## Finding the pressure that gives Fe (I4/mmm) a chosen maximum atomic spin moment

We want to find the pressure at which Fe (I4/mmm) has a maximum atomic spin moment of 1.491 μB, give or take 0.006 μB. To get there we run PBE calculations in FLEUR MaX-R8.1. The settings we can run are 0, 1.5, 3 and 6 GPa, and those are the only ones available to us.

We begin at 6 GPa, which gives 1.417 μB. Starting at the edge of the available settings gave a value below what we want. Nothing lies past that edge, so the search can only continue inward, with 3 GPa. That run gives 1.476 μB. That step went the right way but not far enough, so we go on to 0 GPa. It gives 1.540 μB. Since the results at 0 GPa and 3 GPa fall on opposite sides of the target, we go to 1.5 GPa, between the two. That gives 1.508 μB. We end up with 1.5 GPa and 3 GPa, two neighbouring settings whose results bracket 1.491 μB without either falling within the tolerance. The closer one is 3 GPa, at 1.476 μB. A straight line between them crosses the target at about 2.3 GPa.

Every run mentioned so far appears in the table below, earliest first.

| pressure (GPa) | max. spin moment of an atom (μB) |
|---|---|
| 6 | 1.417 |
| 3 | 1.476 |
| 0 | 1.540 |
| 1.5 | 1.508 |